We want to find the biaxial strain in the (0001) plane at which WMoSe2S2 (P3m1) attains a minimum direct gap of 1.31 eV, to within 0.02 eV. This is done with a series of calculations using LDA in Elk. The structures used here were not relaxed with the same method but had been relaxed beforehand with PBE+D3(BJ). Runs can be made at 0, +1.5, +3 and +4.5 %, but not at values in between or beyond these.

We begin at 0 %, where the calculation yields 1.46 eV.

The first run already used a setting at one end of the available range, and its value came out too high. Only settings on one side of it are therefore left to try, so the search moves on to +3 %, which gives 1.17 eV.

Drawing a straight line through the two latest results, we expect the target near +1.6 %. We therefore run at +1.5 %, the closest setting available, and obtain 1.31 eV.

The result is close enough to the target value of 1.31 eV to fall within the tolerance, and the search is complete after three runs.